## Finding the biaxial strain in the (100) plane that gives AlGaInP3 (Cm) a wanted minimum direct gap

Question: what biaxial strain in the (100) plane gives AlGaInP3 (Cm) a minimum direct gap of 1.41 eV, within 0.01 eV? Runs at several settings with PBEsol in ABINIT 10.8.3 answer it. All structures used here come from an earlier relaxation with PBE. Possible runs are restricted to the settings -0.75, 0, +0.75 and +1.5 %.

Starting at 0 %, the value comes out as 1.38 eV.

This is too low, and one run does not show which way to go, so a second run is made at +1.5 %. It gives 1.21 eV.

The value moved further from the target, so the next setting, -0.75 %, lies on the other side. It gives 1.41 eV.

With this, the target 1.41 eV is met within the tolerance. The search is complete.